Selecting a crystal with a target band gap from crystals of space group Cm

To identify a crystal with a band gap of 0.37 eV (tolerance 0.03 eV) among 8 crystals of space group Cm, LAK calculations were run in VASP for one candidate at a time. Structural relaxation had been carried out beforehand with r2SCAN+rVV10, and those structures were used without change.

Known values of the mean atomic mass for all candidates were as follows.

| candidate | mean atomic mass (u) |
|---|---|
| Sn3Bi6Te11Se | 147.3 |
| NbWTe4 | 131.2 |
| NbWSe4 | 98.8 |
| NbWS4 | 67.5 |
| CdPbS2 | 95.9 |
| Sn3Sb6Te11Se | 122.3 |
| GeBiSbTe4 | 130.5 |
| W3Te5S | 135.7 |

Candidates were selected using the trend found earlier for crystals of space group Cm: a higher mean atomic mass mostly came with a larger band gap. The search began with NbWSe4, which gave 0.00 eV. Since the value fell short of the target, the next candidate had a higher mean atomic mass. This was GeBiSbTe4 (130.5 u), which gave 0.37 eV. The search was concluded with GeBiSbTe4, which yielded 0.37 eV after two runs.